At which strain along [110] under uniaxial stress does the density of B2AsN (P-4m2) reach 4.70 g/cm³, within 0.01 g/cm³? This is answered by calculations with r2SCAN in VASP 6.6.1. Calculations are available only at the following settings: -3, -1.5, 0, +1.5 and +3 %.

A first calculation at 0 % returns 4.80 g/cm³. The value so far is too high. Since stretching a crystal usually lowers its density, the next run moves to +3 %, which gives 4.70 g/cm³. The deviation from the target is now within the tolerance. The search therefore ends after two runs.